# Adjusting the pressure to reach a target isotopically pure lattice thermal conductivity at 300 K in LaAlO3 (R-3c)

For LaAlO3 (R-3c), an isotopically pure lattice thermal conductivity at 300 K of 7.0 W/(m K) is wanted, with a tolerance of 0.1 W/(m K). The pressure is changed from run to run, and the isotopically pure lattice thermal conductivity at 300 K is calculated each time with PET-OMAD-S in UPET 0.3.1. Calculations can be run only at the following settings: 0, 1.5, 3 and 4.5 GPa.

At 0 GPa, the first run gives 6.0 W/(m K). The search was started at an extreme setting, and the result came out too low. Only one direction is left open. With 1.5 GPa, the next run yields 6.4 W/(m K). The target has not yet been reached, although the last step went the right way. A run further on, at 3 GPa, gives 6.7 W/(m K). From the last two runs, a straight line gives about 4.5 GPa for the target. The closest available setting, 4.5 GPa, is chosen, and 7.0 W/(m K) is found. The required accuracy has been reached, and the search is finished with four runs.